### Selecting from crystals that contain tin by effective electron mass

Among 12 crystals that contain tin, we look for one with an effective electron mass of 0.805 mₑ, within 0.020 mₑ. Each candidate is calculated in turn, using r2SCAN in the unnamed plane-wave code. We already have the band gap for each candidate from previous calculations:

```
candidate             band gap (eV)
Sn4Se7S (R3m)                  0.65
NaInSnO4 (Pmc2_1)              2.32
ZrHf2Si4SnO16 (Immm)           2.77
ZrHfSn2O8 (Pmm2)               3.57
HfSnPb2O6 (Pmm2)               2.86
Mg4Si3SnN8 (P3m1)              1.34
Hf2GeSnO8 (Immm)               2.69
Sn2Se3S (C2)                   1.82
Ge2Sn3O10 (Cmmm)               1.82
SnPb5O8 (P4_22_12)             1.81
TiSiSnO6 (P1)                  4.07
CaMgSn2O6 (R3)                 3.47
```

We choose with a rule drawn from earlier results for crystals that contain tin: a larger band gap mostly means a larger effective electron mass.

1. We calculate Sn4Se7S first and obtain 0.349 mₑ.
2. To bring the value up, we pick NaInSnO4, whose band gap of 2.32 eV is larger. This yields 0.266 mₑ.
3. The result for NaInSnO4 runs against the guide and away from the target, which shows that the band gap alone does not settle the matter. The search continues. To bring the value up, we pick TiSiSnO6, whose band gap of 4.07 eV is larger. This yields 1.213 mₑ.
4. From a straight line through the last two results, the target should lie at a band gap of about 3.32 eV. Among the remaining crystals, CaMgSn2O6 is closest with 3.47 eV. Its result is 0.339 mₑ.
5. A straight line through the last two results puts the target at a band gap of about 3.79 eV. Of the candidates left, ZrHfSn2O8 comes nearest (3.57 eV), and it gives 0.818 mₑ.

The search is therefore over: this crystal meets the requirement.